Our goal is a density of states near the Fermi level of 0.49 states/eV per atom, within 0.03 states/eV per atom, among 11 crystals of space group Pm-3m that contain carbon. We run r2SCAN in GPAW on one candidate at a time. We already know the mean atomic mass of all candidates. Here it is:

| candidate | mean atomic mass (u) |
|---|---|
| Lu3TlC | 148.26 |
| NbC | 52.46 |
| Co3PbC | 79.20 |
| Sc3SnC | 53.12 |
| Hf4BC3 | 95.10 |
| ZrRu3C | 81.29 |
| HfCo3C | 73.46 |
| TaNb3C4 | 63.46 |
| ZnNi3C | 50.69 |
| Ga4C | 58.18 |
| Lu3InC | 130.35 |

Among crystals of space group Pm-3m that contain carbon, a higher mean atomic mass mostly goes with a lower density of states near the Fermi level, according to earlier results. That helps us decide which candidate to try.

1. Our first candidate, Ga4C, gives a density of states near the Fermi level of 0.41 states/eV per atom.
2. To bring the result up, we choose ZnNi3C, whose mean atomic mass of 50.69 u is lower. Its result is 0.78 states/eV per atom.
3. From a straight line through the last two results, the target should sit at a mean atomic mass of about 56.56 u. Sc3SnC, with 53.12 u, is the nearest remaining candidate and gives 0.48 states/eV per atom.

With this result, the crystal we were after has been found.